Maximum zone-centre phonon frequency without LO shift across crystals of space group Fm-3m: locating a target value

The question is which of 11 crystals of space group Fm-3m has a maximum zone-centre phonon frequency without LO shift of 470.08 cm⁻¹, within 20.00 cm⁻¹. The maximum zone-centre phonon frequency without LO shift is calculated with PET-OMat-S in UPET 0.3.1, one candidate at a time.

The table below lists the mean nearest-neighbour distance of every candidate, taken from earlier calculations.

```
candidate,mean nearest-neighbour distance (Å)
Cu3Ru,2.53
CrMoS6,2.26
Ni3Ag,2.53
AgW3,2.77
FeAu7,2.91
KBaTi2O6,2.17
Li2NbVO6,2.06
K2CuPbBr6,2.89
Fe3Pd,2.56
AlRuBi2O6,2.07
WMo3,2.74
```

For crystals of space group Fm-3m, earlier results link a larger mean nearest-neighbour distance with a lower maximum zone-centre phonon frequency without LO shift in most cases, which indicates where to look next. The search opens with FeAu7, at 149.14 cm⁻¹. This is too low, so a crystal with a smaller mean nearest-neighbour distance is next: Fe3Pd, with 2.56 Å. It gives 221.16 cm⁻¹. The value is too low, which points to a smaller mean nearest-neighbour distance. The next candidate, CrMoS6 at 2.26 Å, gives 457.43 cm⁻¹. With this result the crystal sought is found, and no further candidates are examined.